Runs in the unnamed code with PBE are used to find the strain along [010] under uniaxial stress at which the density of Fe2NiPt (P2/m) comes to 11.801 g/cm³, to within 0.009 g/cm³. No setting other than -1.5, 0, +1.5 and +3 % can be run.

First run at −1.5 %: the result is 11.937 g/cm³. The value so far is too high. Since stretching a crystal usually lowers its density, the next setting is 0 %, on the side this points to. It gives 11.866 g/cm³. A straight line through the last two runs reaches the target at about +1.4 %. The nearest available setting, +1.5 %, gives 11.806 g/cm³. The result is within the tolerance. The search is complete after three runs.